Screening crystals that contain antimony for density

Problem: find one of 14 crystals that contain antimony with a density of 5.46 g/cm³, allowing 0.10 g/cm³. Calculations use PBE+D3(BJ) in CP2K 2026.2, one candidate at a time. Known values of the mean atomic mass for the candidates are as follows.

| candidate | structure | mean atomic mass (u) |
|---|---|---|
| Sr4BiSb | Fmm2 | 114 |
| AlB2SbP2 | P3m1 | 39 |
| Al5SbAs4 | I-4m2 | 56 |
| InBSb2 | P-4m2 | 92 |
| Bi2Sb2Te5S | Pm | 133 |
| Al2Ga2SbP3 | P3m1 | 51 |
| BiSbBr6 | C2 | 101 |
| B3SbP2 | Imm2 | 36 |
| In3SbP2 | Imm2 | 88 |
| Al4SbAs3 | Pmm2 | 57 |
| GaInSb2 | R3m | 107 |
| Al3Ga2SbAs4 | R3m | 64 |
| AlIn4B3Sb4As4 | Imm2 | 82 |
| Ag3Sb | P6_3/mmc | 111 |

Among crystals that contain antimony, a higher mean atomic mass mostly goes with a higher density, according to earlier results. The search uses this rule. The first candidate is Bi2Sb2Te5S. Its density comes out as 7.01 g/cm³. This result is too high. A crystal with a lower mean atomic mass is tried next. That is GaInSb2, with a mean atomic mass of 107 u. It gives 5.49 g/cm³. This is the required crystal. The search took two runs.